Using PBE in CP2K 2026.2, we look for the pressure that brings the minimum direct gap of SrF2 (fluorite) to 7.087 eV, allowing a tolerance of 0.030 eV. It should be kept in mind that the calculations were restricted to 0, 2, 4, 6 and 8 GPa.

The search opens with a run at 0 GPa, which gives 6.788 eV. A value that is too low at the very end of the range leaves only one direction open. The search accordingly moves to 4 GPa, where the result is 7.101 eV. With 7.101 eV at 4 GPa, the target is met, and the search is complete after two runs. Between the calculated points, exactly 7.087 eV corresponds to roughly 3.82 GPa.